### Searching crystals that contain tungsten for a target Debye temperature

Aim of this experiment: find, among 10 crystals that contain tungsten, one with a Debye temperature of 496.41 K (tolerance 5.00 K). Method: PET-OMat-S in UPET, one candidate after the other. The table below lists the mean nearest-neighbour distance of each candidate, known from earlier calculations.

```
candidate,structure,mean nearest-neighbour distance (Å)
NbV3W2C3,R3,2.07
TiCu4W,F-43m,2.55
TaNb2W5C6,Pm,2.16
MnWSi2,Amm2,2.40
NbWMo2,C2/m,2.77
W2MoO9,P4/mmm,1.92
CrW4,R-3m,2.70
TaCo4Ir2W,Amm2,2.58
Co6WMo,P-6m2,2.50
Co4Ru2WMo,Amm2,2.56
```

Previous results for crystals that contain tungsten suggest a rule we can use here: a larger mean nearest-neighbour distance mostly comes with a lower Debye temperature. We pick candidates accordingly.

The first calculation, for TiCu4W, gives 348.52 K.

Since we are below the target, we move to a smaller mean nearest-neighbour distance. NbV3W2C3, at 2.07 Å, gives 498.71 K.

The search is complete: this is the crystal we were after, found after two runs.